The target is an ionisation energy of 4.60 eV, within 0.10 eV. The candidates are 9 films that contain nitrogen. Each run uses PBEsol in the unnamed plane-wave code on one candidate.

The following table gives the mean nearest-neighbour distance of each candidate. The values come from earlier calculations.

```
candidate,crystal structure,film,mean nearest-neighbour distance (Å)
Ca2VN3(001),C2/c,17.2 Å,1.97
SiGeN2O(100),P2_1,4.8 Å,1.66
MgZn2N2(10-11),P-3m1,5.1 Å,2.07
Li5NCl2(11-20),R-3m,9.0 Å,2.11
Sc2GaN3(100),Cmc2_1,10.7 Å,2.00
Lu3InN4(010),C2/m,6.7 Å,2.16
Ge3N4(0001),P6_3/m,6.2 Å,1.78
Sn3N4(0001),P6_3/m,5.2 Å,2.01
In2PN(110),Pmc2_1,13.3 Å,2.22
```

Among films that contain nitrogen, a larger mean nearest-neighbour distance mostly goes with a lower ionisation energy. The search uses this to pick candidates.

The search starts with Li5NCl2(11-20). The result is 3.56 eV.

This is below the target. The next crystal is Ca2VN3(001), whose mean nearest-neighbour distance of 1.97 Å is smaller. It gives 4.54 eV.

This value is close enough to the target. No further crystal is checked.